Screening crystals of space group Imma by formation energy

Target: a formation energy of -1.30 eV/atom, tolerance 0.10 eV/atom, among 12 crystals of space group Imma. The calculations use PBE in VASP and treat one candidate at a time.

From earlier calculations, the candidates have the following mean nearest-neighbour distances:

| candidate | mean nearest-neighbour distance (Å) |
|---|---|
| WMo | 2.75 |
| TaWC2 | 2.21 |
| Li2NiP2O7 | 1.64 |
| Y2BiSbO7 | 2.13 |
| AlInO3 | 1.96 |
| NaMnFeO4 | 1.98 |
| LuFePt | 2.70 |
| MnFeCuO4 | 1.94 |
| SrNbO3 | 2.16 |
| MnFeNi5Pt | 2.51 |
| Ag2IBr | 2.94 |
| MnAlInCo | 2.67 |

For crystals of space group Imma, earlier results link a larger mean nearest-neighbour distance to a higher formation energy in most cases. The search uses this to pick candidates.

For Li2NiP2O7, the first candidate, the calculation gives -2.05 eV/atom. Since the value is too low, we choose MnFeCuO4, whose mean nearest-neighbour distance is larger at 1.94 Å. Its result is -1.25 eV/atom. This crystal is the one the search looks for, and the search ends after two runs.